For GaAlSb2 (P3m1), the mean nearest-neighbour distance depends on the share of Al replaced by In. Runs with MACE-MPA-0 in MACE 0.3.16 are used to find where it equals 2.7342 Å, within 0.0020 Å. Runs are possible at 0, 25, 50, 75 and 100 % and at no other setting.

The first run, at 25 %, gives 2.6928 Å. The first result is too low. A second run at 0 % is needed to see the trend, and it gives 2.6856 Å.

This moved the result further from the target. The opposite side is tried next, at 75 %, with a result of 2.7118 Å. A further step in the same direction is needed. The run at 100 % gives 2.7329 Å. This value is close enough to the target of 2.7342 Å. No further run is needed.